Aim: among 10 crystals that contain silicon, find one with a minimum direct gap of 1.334 eV, within 0.100 eV. Candidates are calculated one by one with LDA in GPAW 26.7.0.

Earlier calculations give the following mean nearest-neighbour distance for the candidates.

<table>
<tr><th>candidate</th><th>structure</th><th>mean nearest-neighbour distance (Å)</th></tr>
<tr><td>SiC</td><td>zinc blende</td><td>1.8773</td></tr>
<tr><td>SrSiO3</td><td>cubic perovskite</td><td>1.9664</td></tr>
<tr><td>Si7GeC8</td><td>F-43m</td><td>1.8816</td></tr>
<tr><td>SiGe3C4</td><td>P-43m</td><td>1.9182</td></tr>
<tr><td>MgCdSi2P4</td><td>I-4</td><td>2.3074</td></tr>
<tr><td>Mg2SiSnN4</td><td>I-4</td><td>1.8712</td></tr>
<tr><td>MgSiN2</td><td>I-42d</td><td>1.8290</td></tr>
<tr><td>SiGe</td><td>P-3m1</td><td>2.3803</td></tr>
<tr><td>Hf2TiSiO8</td><td>I-4m2</td><td>1.7708</td></tr>
<tr><td>ZrSiO4</td><td>I-4m2</td><td>1.8204</td></tr>
</table>

Among crystals that contain silicon, those with a larger mean nearest-neighbour distance have mostly had a smaller minimum direct gap in earlier results. The choice follows this trend.

For MgSiN2, calculated first, the result is 3.579 eV. Since the value is above the target, MgCdSi2P4 follows, with its larger mean nearest-neighbour distance of 2.3074 Å. It gives 1.306 eV. This crystal meets the target within tolerance, found after two runs. End of search.